## Finding the strain along [100] under uniaxial stress that gives SrMn2BiO6 (I4mm) a chosen mean nearest-neighbour distance

We want to know at which strain along [100] under uniaxial stress the mean nearest-neighbour distance of SrMn2BiO6 (I4mm) reaches 2.004 Å, within 0.001 Å. We answer this with PBEsol calculations in the unnamed code. Runs are available at -3.6, -2.4, -1.2 and 0 % and at no other settings.

A first calculation at 0 % returns 2.018 Å.

The value obtained so far is too high. Since stretching a crystal usually moves its atoms apart, the next run uses −1.2 %, which gives 2.014 Å.

The linear estimate from the last two runs is about −4.2 %. The nearest setting we can use is −3.6 %, and it gives 2.004 Å.

The result is close enough to the target of 2.004 Å, and no further runs are needed.